### Search over biaxial strain in the (001) plane for a given density of Ta2O5 (Cmmm)

For Ta2O5 (Cmmm), the biaxial strain in the (001) plane is sought at which the density equals 7.94 g/cm³ within 0.03 g/cm³. The search uses PBEsol as implemented in VASP 6.6.1. Runs may be carried out at -3.6, -2.4, -1.2 and 0 %, and at no other settings.

The search begins at −1.2 %, where the value is 7.76 g/cm³. The value so far is too low. Since stretching a crystal usually lowers its density, the next setting lies on the side this indicates, and −3.6 % gives 8.13 g/cm³. On a linear estimate from the two most recent runs, the target lies near −2.4 %. A run at −2.4 %, the nearest available setting, gives 7.94 g/cm³. That lies within tolerance of the target of 7.94 g/cm³, and the search stops after three runs.